Finding the share of Sr replaced by Ca that gives K2Ba3Sr3 (R3m) a chosen lattice parameter c

The target is a lattice parameter c of 34.697 Å for K2Ba3Sr3 (R3m), within 0.060 Å, and the variable to adjust is the share of Sr replaced by Ca. Each run was a calculation with PBE in VASP 6.6.1. The calculations were limited to the settings 0, 33.3, 66.7 and 100 %. Any answer therefore refers to one of these values rather than to a point in between.

A first run was made at 33.3 %, and the result is 34.247 Å. This is too low, and one run does not show which way to go, so a second run was made at 0 %. It gives 34.667 Å. Since this is within the tolerance, the search stopped at this point, having taken two runs.